We want to find the strain along [001] under uniaxial stress at which BaO2 (I4/mmm) has a maximum zone-centre phonon frequency without LO shift of 919.93 cm⁻¹, give or take 1.00 cm⁻¹. To find it, we run PBEsol in the unnamed plane-wave code. We can only run the calculation at a fixed set of settings, namely -0.75, 0, +0.75 and +1.5 %.

Starting at 0 %, the result is 917.34 cm⁻¹. We're below the target, and from one run we can't see which way to go. The next run, at +0.75 %, gives 912.70 cm⁻¹. If we draw a straight line through the last two runs, it reaches the target at about −0.42 %. The nearest setting we can use is −0.75 %, and that gives 922.85 cm⁻¹. Here we run out of settings. The target, 919.93 cm⁻¹, falls between the results for −0.75 % and 0 %, which sit next to each other in the list, yet both miss the tolerance. The nearest is 0 % with 917.34 cm⁻¹, and a linear estimate between them puts the target at roughly −0.35 %.